## Volume per atom of Zn2SeS (P3m1) and the strain along [11-20] under uniaxial stress required for a given value

Calculations with Stillinger-Weber in LAMMPS are carried out at several values of the strain along [11-20] under uniaxial stress until the volume per atom of Zn2SeS (P3m1) lies within 0.010 Å³ of 21.587 Å³. The settings open to calculation are restricted to -1, 0, +1 and +2 %.

The search begins at 0 %, which gives 21.425 Å³. The last value was too low, and stretching a crystal usually gives it more volume. Accordingly, +1 % is tried next and yields 21.504 Å³. Drawing a straight line through the two latest results gives roughly +2.1 %. The run is made at +2 %, the nearest available, and returns 21.585 Å³. The result meets the target within the tolerance, and the search stops here, after three runs.

All runs are summarised in the table below, in chronological order.

```
strain (%)  volume per atom (Å³)
0                         21.425
1                         21.504
2                         21.585
```